### A target heat capacity at 300 K among crystals of two elements

There are 9 crystals of two elements to choose from. We want a heat capacity at 300 K of 23.58 J/(K·mol of atoms), with a tolerance of 0.06 J/(K·mol of atoms). UPET 0.3.1 computes one candidate at a time with PET-OMAD-S.

The mean nearest-neighbour distances below are taken from earlier calculations, one per candidate.

```
candidate           mean nearest-neighbour distance (Å)
SiGe (Pmma)                                      2.3809
Li3Au (Fm-3m)                                    2.6905
LiBr (rock salt)                                 2.7054
Mg2Ge (Pnma)                                     2.7058
HfPt (Cmcm)                                      2.7210
ZnPt3 (Cu3Au type)                               2.7383
YMg (CsCl type)                                  3.2542
Ti3Pt (Pm-3n)                                    2.5632
Ni3Se2 (R32)                                     2.3381
```

The choice rests on earlier results for crystals of two elements. There, a larger mean nearest-neighbour distance mostly comes with a higher heat capacity at 300 K.

The first calculation is for ZnPt3. It yields 24.63 J/(K·mol of atoms). This is too high. So a crystal with a smaller mean nearest-neighbour distance comes next. That is SiGe, with a mean nearest-neighbour distance of 2.3809 Å. It gives 21.68 J/(K·mol of atoms). The linear estimate from the last two results is a mean nearest-neighbour distance of about 2.6111 Å. The closest remaining candidate is Ti3Pt, with 2.5632 Å. Its result is 23.62 J/(K·mol of atoms). This crystal is the one we were looking for. The search ends.